## Progress on finding the thickness of a film with (100) faces that gives Si2GeC (P-4m2) the wanted surface energy

The question for this part of the work was at what thickness of a film with (100) faces the surface energy of Si2GeC (P-4m2) comes to 1.30 J/m², within 0.03 J/m². We answered it with PET-MAD-S 1.6 calculations in UPET 0.3.1. Our runs are restricted to 5.2, 8.7, 12.2 and 15.6 Å, which means any answer must come from among these points.

The search opened with a run at 12.2 Å, which gave 0.89 J/m². The result lay too low. To learn which way to move, we ran a second calculation at 5.2 Å, giving 1.31 J/m². This brought the search to an end after two runs: the setting 5.2 Å gives 1.31 J/m², as close to 1.30 J/m² as required.